Candidates are calculated one after another until one has a maximum zone-centre phonon frequency without LO shift of 283.3 cm⁻¹, within 8.0 cm⁻¹. The pool holds 16 crystals with the Heusler structure. The method is MACE-MPA-0 in MACE.

The table below lists one value per candidate. That value is the mean nearest-neighbour distance, taken from earlier calculations.

| candidate | mean nearest-neighbour distance (Å) |
|---|---|
| Mg2CdAu | 2.92 |
| Ni2AuSb | 2.70 |
| MgAlRh2 | 2.65 |
| CuAu2Sn | 2.87 |
| NbNiMo2 | 2.69 |
| VMn2Tl | 2.71 |
| AlRuMo2 | 2.70 |
| LiCo2Ge | 2.44 |
| FeNi2Rh | 2.53 |
| Ca2NdIn | 3.44 |
| AlCo2Ru | 2.53 |
| FeCo2Si | 2.43 |
| Al2CoCu | 2.51 |
| YTlAu2 | 3.08 |
| VAlOs2 | 2.61 |
| InNi2Sn | 2.74 |

The choice of candidate follows a rule for crystals with the Heusler structure. In earlier results, a larger mean nearest-neighbour distance mostly came with a lower maximum zone-centre phonon frequency without LO shift.

The calculation for FeNi2Rh comes first. Its maximum zone-centre phonon frequency without LO shift is 196.3 cm⁻¹. This is below the target. The next candidate should have a smaller mean nearest-neighbour distance. The choice is FeCo2Si (2.43 Å), which gives 290.2 cm⁻¹. The crystal matches the target within the tolerance. No further candidates are needed.